## Looking through crystals of space group I-42m for a target elastic constant C13

You wanted to know which of the 12 crystals of space group I-42m has an elastic constant C13 of 128 GPa, within 2 GPa. Since the elastic constant C13 has to be calculated for one candidate at a time, I ran them one after another with r2SCAN in the unnamed code.

Earlier calculations give the mean nearest-neighbour distance for every candidate, and I have collected these in the following table.

```
candidate   mean nearest-neighbour distance (Å)
TiZnCu2S4                                  2.30
Li2HgSiSe4                                 2.39
Li2HgSiTe4                                 2.62
Ca2AlAgTe4                                 2.77
Zr2GeSnO8                                  1.95
AlNi2AgTe4                                 2.53
In2HgTe4                                   2.83
GaCd2CuS4                                  2.36
Na3BiO4                                    2.12
Cu3AsS4                                    2.27
AlCu2AgTe4                                 2.59
Cu2HgSiSe4                                 2.38
```

Since earlier results for crystals of space group I-42m show that a larger mean nearest-neighbour distance mostly comes with a lower elastic constant C13, I let this guide the choice. For Cu2HgSiSe4, the first one I calculated, the result was 56 GPa. That is too low, so next I took a crystal with a smaller mean nearest-neighbour distance: Zr2GeSnO8, whose mean nearest-neighbour distance is 1.95 Å. It gave 128 GPa. This is therefore the crystal the search was meant to find, reached after two runs.